**A maximum atomic spin moment to order: picking from crystals that contain arsenic**

The goal is a crystal with a maximum atomic spin moment of 3.177 μB, within 0.200 μB, from a pool of 13 crystals that contain arsenic. Calculations with PBE, run in CP2K, check the candidates one by one. These calculations start from structures that had already been relaxed with PBEsol.

Each candidate's density of states near the Fermi level has been calculated before. The values are as follows.

```
candidate   structure  DOS within 0.2 eV of the Fermi level (states/eV per atom)
LuCrAsS        P4/nmm                                                        0.2
YCrAsS         P4/nmm                                                        0.2
Ca3TiAs2C       P-6m2                                                        1.0
MnRuAs          P-62m                                                        0.4
MnCuAs           Pmm2                                                        0.5
LaMnAs         P4/nmm                                                        0.7
Mn2AgAuAs2      P-4m2                                                        0.4
KFe2As2        I4/mmm                                                        0.8
LiFeAs         P4/nmm                                                        0.6
VMnAs          P4/nmm                                                        0.9
YFeAsO         P4/nmm                                                        0.5
LaFeAsO        P4/nmm                                                        0.5
CrAs        NiAs type                                                        0.6
```

Earlier results for crystals that contain arsenic show that those with a higher density of states near the Fermi level mostly have a smaller maximum atomic spin moment. This guides the choice of the next candidate.

1. The first candidate is YFeAsO, with a maximum atomic spin moment of 0.342 μB.
2. The value falls short, which calls for a lower density of states near the Fermi level. Next comes LuCrAsS, with 0.2 states/eV per atom, and it yields 3.308 μB.

That matches the target of 3.177 μB within the tolerance, so the search ends with this crystal.